The question was at which pressure the band gap of TiS2 (I-42d) reaches 1.24 eV, to within 0.01 eV. I've tried to answer it with PBEsol calculations in CP2K 2026.2. The set-up only allows runs at 0, 0.5, 1 and 1.5 GPa, so I can't check any intermediate values.

At 0 GPa, the starting point, the result was 1.36 eV. The first run used a setting at one end of the range, and its result was too high. That leaves only the settings on one side, so I tried 0.5 GPa next, which gave 1.29 eV. Fitting a straight line to the last two runs points to about 0.86 GPa. The run at 1 GPa, as close to that as the settings allow, gave 1.24 eV. That falls within the tolerance, so no further runs were needed.